Picking a crystal from crystals of space group P6/mmm by its longitudinal speed of sound

We search 12 crystals of space group P6/mmm for a longitudinal speed of sound of 11.534 km/s, within 0.200 km/s, running PBEsol in VASP for one candidate at a time. For each candidate, the mean atomic mass is known in advance:

```
candidate,mean atomic mass (u)
TiB2,23.2
BaPd5,111.6
FeB2,25.8
WS3,70.0
LaGa2,92.8
CaPd5,95.4
YC2,37.6
Zr,91.2
WO3,58.0
SrPd5,103.3
HfB2,66.7
CaPt5,169.2
```

The choice is guided by earlier results for crystals of space group P6/mmm, where a higher mean atomic mass mostly went along with a lower longitudinal speed of sound.

Candidate one: WO3. Result: 7.306 km/s.

That's too low, so next is a crystal with a lower mean atomic mass: TiB2, at 23.2 u. It gives 11.671 km/s.

The result is close enough to 11.534 km/s, so we have found the crystal we were after.